Search among crystals that contain boron for a specified band gap

This search concerns 15 crystals that contain boron, of which one with a band gap within 0.10 eV of 3.59 eV is to be found. Each candidate is evaluated separately in VASP with LAK. These calculations start from structures relaxed with a different method, r2SCAN+rVV10. The mean atomic mass of each candidate is already known and is listed below.

| candidate | structure | mean atomic mass (u) |
|---|---|---|
| Al3B3P2N4 | P3m1 | 19.28 |
| GaB5AsN5 | P3m1 | 22.39 |
| AlBN2 | P-6m2 | 16.45 |
| InBN2 | P3m1 | 38.41 |
| ScB2N3 | Fmm2 | 18.10 |
| Al2B4P3N3 | Amm2 | 19.35 |
| Al3B3As2N4 | P3m1 | 26.60 |
| GaB2N3 | Fmm2 | 22.23 |
| B3SbN2 | P-6m2 | 30.37 |
| B3PN2 | P-6m2 | 15.24 |
| Al2B4As3N3 | Amm2 | 30.33 |
| GaB5N6 | P-62m | 17.32 |
| AlB2N3 | Fmm2 | 15.10 |
| GaBN2 | Amm2 | 27.14 |
| Al2B4Sb3N3 | Amm2 | 42.04 |

For crystals that contain boron, earlier results indicate that the band gap is mostly smaller where the mean atomic mass is higher. The candidates are chosen on this basis. A first calculation for Al2B4As3N3 gave a band gap of 0.89 eV. To bring the value up, the next pick had a lower mean atomic mass. It was AlBN2, whose mean atomic mass was 16.45 u, and the result was 3.01 eV. As the last result is too low, AlB2N3, with a lower mean atomic mass (15.10 u), was calculated next and gave 3.61 eV. This is within the tolerance of the target, so this crystal is the one sought, and the search was ended after three runs.